Calculations with PBE in VASP are used to find, among 12 crystals of space group Pmm2 that contain sulfur, one with a density of 3.958 g/cm³ within 0.100 g/cm³. Each calculation treats a single candidate. Known values of the mean atomic mass for the candidates are as follows.

| candidate | mean atomic mass (u) |
|---|---|
| CdHgSeS | 106.01 |
| HfNbPb2S6 | 87.82 |
| Pb2SeS | 131.36 |
| MgCdSeS | 61.94 |
| Ge2SeS | 64.07 |
| CdPb3Te3S | 143.61 |
| MgCd2SnS4 | 62.01 |
| MgCuSeS | 49.72 |
| ZnCd2TeSeS | 88.14 |
| Sn2SeS | 87.11 |
| Zn2Hg2SeS3 | 88.39 |
| Ge4Te2SeS | 82.09 |

The selection relies on a trend found earlier for crystals of space group Pmm2 that contain sulfur: a higher mean atomic mass mostly accompanies a higher density. Sn2SeS is calculated first and gives 5.377 g/cm³. The value lies above the target. Choosing a lower mean atomic mass, the next candidate is MgCuSeS at 49.72 u, giving 3.736 g/cm³. A straight line through the last two results places the target at a mean atomic mass of about 54.78 u. Of the remaining candidates, MgCdSeS comes nearest (61.94 u), and it gives 3.905 g/cm³. With this result the search among the crystals is complete, after three runs.